Dependence of the film height of BiSbTe2Se (single layer) on the biaxial strain in its plane

This section determines the biaxial strain in its plane that brings the film height of BiSbTe2Se (single layer) to 7.116 Å, to within 0.010 Å, using PBE as implemented in VASP 6.6.1. Calculations are available only at the settings 0, +1, +2 and +4 %.

At 0 %, the first calculation yields 7.194 Å. First run: extreme setting, value too high. Only the settings on one side remain, so +1 % comes next. Result: 7.120 Å. The result falls within the tolerance, which ends the search after two runs.